To find the biaxial strain in its plane at which GeBiSbTe4 (single layer) has a minimum direct gap of 0.74 eV within 0.01 eV, runs at several settings are calculated with HSEsol in VASP 6.6.1. The crystal structures had been relaxed with HSE06 before these calculations. Calculations are available only at 0, +1.2, +2.4 and +3.6 %.

At +1.2 %, the first calculation gives 0.66 eV. That is too low. To find out which way the value moves, a second run is made at 0 %, and it gives 0.74 eV. That is close enough to the target of 0.74 eV, and the search stops here.